The task is to determine the biaxial strain in the (010) plane that brings the density of WMoN2 (Pmm2) to 11.95 g/cm³, allowing a deviation of 0.03 g/cm³. Each run is a SevenNet-0 calculation in SevenNet. Consider only -2, -1, 0, +1 and +2 %, since runs at any other setting are not possible here.

At 0 %, the calculation yields 12.27 g/cm³. The value so far is too high. Since stretching a crystal usually lowers its density, the next setting is +1 %. It gives 12.11 g/cm³. A linear estimate based on the last two runs gives about +2.0 %. At +2 %, the nearest available setting, the result is 11.95 g/cm³. This meets the target of 11.95 g/cm³ within the tolerance. The search ends after three runs.

The complete sequence of runs is summarized below.

| strain (%) | density (g/cm³) |
|---|---|
| 0 | 12.27 |
| 1 | 12.11 |
| 2 | 11.95 |